**The lattice parameter a of GeSb2Se4 (I-4m2) as a function of pressure**

The aim is the pressure that brings the lattice parameter a of GeSb2Se4 (I-4m2) to 5.6849 Å within 0.0020 Å. The calculations use PBE in GPAW 26.7.0. Calculations are available only at 0, 0.5, 1 and 1.5 GPa.

The calculation at 0 GPa, the starting point, gives 5.7321 Å. It is known that pressure usually shortens the lattice parameters. As the result was too high, the search moved to 0.5 GPa and obtained 5.7155 Å. Drawing a straight line through the last two results gives about 1.42 GPa for the target. At 1.5 GPa, the nearest setting available, the result is 5.6842 Å. The result meets the target of 5.6849 Å within the tolerance, ending the search after three runs.